We search 8 crystals with the rock-salt structure that contain nitrogen for a density of states near the Fermi level of 0.65 states/eV per atom, within 0.04 states/eV per atom, and calculate the density of states near the Fermi level for one candidate at a time with PBE in Quantum ESPRESSO 7.5. Each candidate's mean nearest-neighbour distance is known from earlier calculations. The values are as follows.

\begin{tabular}{lr}
\hline
candidate & mean nearest-neighbour distance (Å) \\
\hline
ZrN & 2.297 \\
HfN & 2.271 \\
CrN & 2.074 \\
TcN & 2.151 \\
InN & 2.346 \\
ScN & 2.256 \\
MoN & 2.166 \\
TiN & 2.124 \\
\hline
\end{tabular}

For crystals with the rock-salt structure that contain nitrogen, earlier results link a larger mean nearest-neighbour distance to a lower density of states near the Fermi level in most cases, and this guides the choice.

We begin the search with CrN. Its density of states near the Fermi level comes out as 1.16 states/eV per atom. With the result above the target, we turn to a larger mean nearest-neighbour distance. The candidate TcN has a mean nearest-neighbour distance of 2.151 Å and gives 1.06 states/eV per atom. Because the result is too high, we move to a larger mean nearest-neighbour distance and choose ScN (2.256 Å). Its result is 0.02 states/eV per atom. From a linear estimate based on the last two results, we expect the target near a mean nearest-neighbour distance of 2.192 Å. The nearest remaining candidate is MoN, at 2.166 Å, which yields 0.86 states/eV per atom. The search toward the target of 0.65 states/eV per atom ends without a match. Based on the results and the rule I follow, the mean nearest-neighbour distance should lie between 2.166 Å and 2.256 Å, but none of the candidates I have not yet tried falls there. The closest value belongs to MoN: 0.86 states/eV per atom.